This search runs through 11 crystals of space group P6_3/mmc one at a time, calculating the volume per atom with PBE in VASP 6.6.1, until one gives 8.6 Å³ within 1.0 Å³. Candidates, with their mean atomic mass as already known:

\begin{tabular}{lr}
\hline
candidate & mean atomic mass (u) \\
\hline
Si2B2C & 17.96 \\
B3F2 & 14.09 \\
VAgCl3 & 53.03 \\
B2Se & 33.53 \\
Ni2Pt & 104.16 \\
CdSi2 & 56.19 \\
NdHf & 161.37 \\
Sr3Ru & 90.98 \\
ZnCuO & 48.31 \\
RhH2 & 34.98 \\
TlOs2 & 194.95 \\
\hline
\end{tabular}

The search is guided by earlier results for crystals of space group P6_3/mmc, in which a higher mean atomic mass mostly came with a larger volume per atom.

1. The first candidate is B2Se. Its volume per atom comes out as 11.9 Å³.
2. Above target, so the next candidate is B3F2, with a lower mean atomic mass of 14.09 u. It gives 9.2 Å³.

The crystal meets the criterion, so no further candidate is needed. Total: two runs.